This memo describes a search for the strain along [001] under uniaxial stress at which Zr4HfN5 (I4/m) has a mean nearest-neighbour distance of 2.2354 Å, with a tolerance of 0.0009 Å. The calculations use PBEsol in VASP. Calculations are available only at the following settings: -1.5, -1, -0.5 and 0 %.

The starting point is 0 %. The result there is 2.2522 Å. With the result too high, the next setting is chosen on the side indicated by physics: stretching a crystal usually moves its atoms apart. The run at -0.5 % returns 2.2474 Å. The linear estimate based on the last two runs is approximately -1.75 %. The closest setting that can be used is -1.5 %, and it yields 2.2350 Å. This is within the tolerance of the target, and the search ends.